Which of 8 films that contain magnesium has an ionisation energy of 5.86 eV, within 0.05 eV? This was determined by calculating the ionisation energy of one candidate at a time in GPAW with PBE. The crystal structures had been relaxed beforehand with PBEsol, a different method from the one used here.

For each candidate, band gap is already known from earlier calculations and is listed here:

| candidate | crystal structure | film | band gap (eV) |
|---|---|---|---|
| Mg5Si5Bi2As8(11-20) | – | 10 Å, Bi at the surface | 0.26 |
| Mg2ZnO3(10-10) | P-3m1 | 5.2 Å | 1.30 |
| MgZnCdO3(11-20) | P3m1 | 10.0 Å | 1.17 |
| MgSiAs2(11-20) | – | 10 Å, As at the surface | 0.43 |
| Mg4TeSeS2(11-20) | P3m1 | 8.4 Å | 2.50 |
| Mg5Si5As8P2(11-20) | – | 10 Å, P at the surface | 0.47 |
| MgF2(110) | rutile | 6.5 Å | 6.11 |
| MgHg2SeS2(11-20) | P3m1 | 8.4 Å | 1.29 |

Previous results on films that contain magnesium were used as a guide. For these, a larger band gap has mostly been accompanied by a higher ionisation energy.

Starting with Mg2ZnO3(10-10), a value of 5.66 eV is found.

To bring the result up, Mg4TeSeS2(11-20) was tried, having a larger band gap of 2.50 eV. It gives 5.88 eV.

This is therefore the crystal that was being looked for, with the target of 5.86 eV met within tolerance.